### A screen of crystals that contain germanium for a given maximum zone-centre phonon frequency without LO shift

The aim is to find, among 15 crystals that contain germanium, one with a maximum zone-centre phonon frequency without LO shift of 398.6 cm⁻¹ (tolerance 20.0 cm⁻¹). Candidates are calculated one by one using SevenNet-l3i5 in SevenNet. Values of volume per atom from earlier calculations are listed for every candidate below.

| candidate | volume per atom (Å³) |
|---|---|
| MgGeAs2 (Pna2_1) | 25.6 |
| NiPd2SiGe2 (P-4m2) | 15.2 |
| Al2Ni9Ge (P-3m1) | 11.3 |
| Na6GeO (P-6m2) | 22.2 |
| IrOsGe (P4/nmm) | 15.4 |
| Pt2SiGe (Pmn2_1) | 16.2 |
| Co3NiSi3Ge (R3) | 11.4 |
| TaGeSn2O8 (Pmm2) | 11.7 |
| Ni6Ir2Si7Ge (Pm) | 13.0 |
| Mo2GeSn (P3m1) | 20.7 |
| Mg2HfGeO6 (R3) | 10.9 |
| SiGe2SnO8 (Pmmm) | 10.0 |
| HfGe3Sn4 (P3m1) | 29.9 |
| Hf2V2SiGe (P4mm) | 16.3 |
| Sc2Ge2Te4S (Cm) | 28.3 |

Among crystals that contain germanium, a larger volume per atom has mostly gone with a lower maximum zone-centre phonon frequency without LO shift in earlier results. The search used this as a guide. Starting with IrOsGe, the calculated maximum zone-centre phonon frequency without LO shift is 296.3 cm⁻¹. With the result too low, the next choice is TaGeSn2O8, which has a smaller volume per atom (11.7 Å³). The calculation gives 684.2 cm⁻¹. Draw a straight line through the last two results. It reaches the target near a volume per atom of 14.4 Å³. The closest remaining candidate is NiPd2SiGe2 (15.2 Å³), and it gives 327.0 cm⁻¹. On a linear estimate the target corresponds to a volume per atom of about 14.5 Å³. Among those left, Ni6Ir2Si7Ge lies closest with 13.0 Å³. Its result is 400.7 cm⁻¹. This crystal meets the target within the tolerance, and the search finished after four runs.